# Adjusting biaxial strain in the (010) plane to reach a target mean nearest-neighbour distance for MgZn3O4 (Pm)

The aim is to find the biaxial strain in the (010) plane at which the mean nearest-neighbour distance of MgZn3O4 (Pm) reaches 1.9646 Å, within 0.0008 Å. This is determined with PBEsol calculations in VASP. Runs are available at -0.75, 0, +0.75 and +1.5 % and at no intermediate or further settings.

The run at 0 % is the first and gives 1.9700 Å.

So far the result is too high. From physics, stretching a crystal usually moves its atoms apart. Accordingly, -0.75 % was run next, and it gave 1.9649 Å.

The result is within the tolerance, which ends the search. In total, two runs were needed.